Aim: find the shear strain between [110] and [001] at which C (diamond) has a mean nearest-neighbour distance of 1.5254 Å, within 0.0010 Å, using vdW-DF-cx in VASP. Calculations can be done at 0, +1.5, +3 and +4.5 % and at no other settings.

At 0 %, the first run gives 1.5447 Å. Because the first run already sits at the end of the available range and its result is too high, the search continues on the one remaining side with +1.5 %, which yields 1.5351 Å. The linear estimate from the last two runs is about +3.0 %, so the next run is at +3 %, the nearest setting: 1.5257 Å. This meets the target of 1.5254 Å within tolerance, and no further runs are needed.